Among 10 crystals of the Cu3Au type, we want the one whose elastic constant C44 lies within 4.0 GPa of 48.2 GPa. We calculate the elastic constant C44 for one candidate at a time with LDA, using GPAW. For each candidate we already have the mean nearest-neighbour distance from previous calculations, as listed here:

```
candidate  mean nearest-neighbour distance (Å)
InPt3                                    2.800
LaPd3                                    2.912
YPd3                                     2.839
FeNi3                                    2.439
Pd3Ru                                    2.696
ScPd3                                    2.759
Ni3Sn                                    2.569
Ag3Au                                    2.839
Cd3Ni                                    2.845
Ni3Ru                                    2.483
```

Earlier results for crystals of the Cu3Au type show that those with a larger mean nearest-neighbour distance mostly have a lower elastic constant C44. We use this to guide the choice of the next candidate. The calculation for InPt3, our first candidate, returns 99.1 GPa. Since the value is too high, the next choice is Cd3Ni, whose mean nearest-neighbour distance of 2.845 Å is larger. It yields 50.9 GPa. That meets the requirement, and this crystal is the one the search was after. The search took two runs.